Which of 11 crystals that contain calcium has a formation energy of −2.47 eV/atom, within 0.10 eV/atom? The formation energy is calculated for one candidate at a time. The calculations use MACE-MPA-0 in MACE 0.3.16.

Earlier calculations give the volume per atom of each candidate. The table lists them.

```
candidate      structure  volume per atom (Å³)
CaAl2C2             P2/m                  14.7
Ca2CdO3            P-3m1                  13.9
CaMgO2              Pmmn                  11.9
CaCoNiP2           I-4m2                  14.1
CaHfSnPbO6         F-43m                  13.9
CaCuTeO             Pmmm                  23.1
CaHf2PbO6            R3m                  14.4
CaCuS2            P4/mmm                  20.3
CaLiN               Pnma                  14.2
Ca2Ge       antifluorite                  30.5
CaSi2               R-3m                  22.0
```

Earlier results for crystals that contain calcium show a trend. Those with a larger volume per atom mostly have a higher formation energy. This guides the choice.

The first calculation is for CaCuTeO. It gives a formation energy of −0.79 eV/atom.

That is too high. So the next crystal should have a smaller volume per atom. The choice is CaAl2C2, with a volume per atom of 14.7 Å³. It gives 0.15 eV/atom.

Against the rule of thumb, CaAl2C2 moved the result away from the target. The volume per atom is not the only factor. The search continues. A crystal with a smaller volume per atom was required, since the result was too high. For CaMgO2, with 11.9 Å³, the calculation yielded −2.89 eV/atom.

The value is too low. The next crystal, CaCoNiP2, has a larger volume per atom: 14.1 Å³. It gives −0.83 eV/atom.

The value is too high. The next crystal, Ca2CdO3, has a smaller volume per atom: 13.9 Å³. It gives −2.47 eV/atom.

The search ends here. This crystal is the one sought.